Finding the biaxial strain in the (111) plane that gives Mg3NF3 (Pm-3m) a target density

At which biaxial strain in the (111) plane does the density of Mg3NF3 (Pm-3m) reach 3.038 g/cm³, within 0.008 g/cm³? Calculations with PBE in SIESTA answer this. Only the settings -1.2, 0, +1.2 and +2.4 % are available for runs.

A first run at -1.2 % yields 3.092 g/cm³. It is known that stretching a crystal usually lowers its density. As the value so far is too high, +1.2 % is chosen next and yields 2.975 g/cm³. A straight line through the last two runs reaches the target at about -0.1 %. The nearest available setting, 0 %, gives 3.033 g/cm³. That is close enough to 3.038 g/cm³, and no further runs are made.